### Matching a chosen minimum direct gap within a set of crystals that contain indium

This search goes through 9 crystals that contain indium looking for a minimum direct gap of 1.24 eV within 0.06 eV. The minimum direct gap of each candidate comes from a separate HSE06 calculation in VASP. The structures used here were relaxed beforehand with PBE. For every candidate the mean atomic mass is known in advance, as shown here.

| candidate | structure | mean atomic mass (u) |
|---|---|---|
| Sc3InN4 | P4/mmm | 38.21 |
| AlInSbAs | R3m | 84.62 |
| ScZnInC2 | P-4m2 | 49.84 |
| Y2ScInN4 | C2/m | 49.20 |
| AlIn3N4 | P3m1 | 53.43 |
| In2SiGeO7 | Cm | 40.21 |
| ScAlInN3 | P-3m1 | 38.13 |
| Ga2InB3N6 | P3m1 | 30.89 |
| Y2ScInN4 | Cm | 49.20 |

In earlier results for crystals that contain indium, the minimum direct gap was mostly smaller where the mean atomic mass was higher. We use that to pick the next candidate.

For AlIn3N4, the first candidate, we get 1.16 eV. Since we fell short, the next choice is ScZnInC2, with a lower mean atomic mass of 49.84 u. Its result is 1.28 eV. This crystal meets the target within the tolerance. The search took two runs in total.